**Crystals that contain tin: selection by Young's modulus**

Search among 12 crystals that contain tin for a Young's modulus of 71 GPa (tolerance 6 GPa). Each candidate run separately, MACE-MPA-0 in MACE 0.3.16. Known values of volume per atom from previous calculations, per candidate:

\begin{tabular}{lr}
\hline
candidate & volume per atom (Å³) \\
\hline
SnPb3S4 (Cmmm) & 26.72 \\
InNiSn (I4/mmm) & 20.14 \\
Al4SiSnO10 (Amm2) & 10.39 \\
Si2Ge5Sn3 (R3m) & 25.90 \\
Si8Ge3Sn (P3m1) & 22.30 \\
EuSnSO2 (P4/mmm) & 17.21 \\
Co3Ag5PdSn3 (P3m1) & 16.96 \\
SiGe3Sn2N8 (C2) & 12.58 \\
GeSnPb8C6 (F-43m) & 22.91 \\
CdSnPb2Se4 (R3m) & 27.81 \\
SrMnSn2 (I4/mmm) & 28.62 \\
VWSn2S8 (C2/m) & 21.95 \\
\hline
\end{tabular}

Guide for the search: in earlier results for crystals that contain tin, Young's modulus mostly falls as volume per atom rises, a larger volume per atom going with a lower Young's modulus. SrMnSn2 first. Result 39 GPa. This is too low, so the next candidate has a smaller volume per atom: Si2Ge5Sn3, with 25.90 Å³. It gives 68 GPa. This is the crystal sought. Search closed.